Which of 10 crystals that contain tin has a band gap of 1.75 eV, within 0.07 eV? Candidates are calculated one at a time with WC in FLEUR MaX-R8.1. Structure relaxation was done separately, with PBEsol. The following table gives the mean atomic mass of every candidate, known in advance.

```
candidate,mean atomic mass (u)
InCuSn (P4mm),99
Ti4PdPt3Sn4 (P-43m),113
Ba2SnPbO6 (Fm-3m),70
KSn2BiO6 (P4/mmm),58
CdSn2Pb3Se6 (Cmmm),120
GeSn3Se4 (R3m),93
CaSnO3 (cubic perovskite),41
SiGeSn2O8 (Cmm2),39
LiPd2Sn (Heusler),85
Si3SnC4 (P-43m),31
```

Among crystals that contain tin, earlier results show that a higher mean atomic mass mostly goes with a smaller band gap. This guides the choice of candidates.

Starting with CdSn2Pb3Se6, the result is 0.00 eV. Next, with a lower mean atomic mass: KSn2BiO6 (58 u), giving 1.59 eV. Too low. A candidate with a lower mean atomic mass is next, SiGeSn2O8 (39 u), which gives 1.42 eV. SiGeSn2O8 runs against the heuristic: its result lies further from the target. Other factors than mean atomic mass matter, so the search continues. Since the value is too low, the next candidate is Si3SnC4, whose mean atomic mass is lower (31 u). Result: 1.71 eV. Si3SnC4 gives 1.71 eV, which meets the target of 1.75 eV. The search took four runs.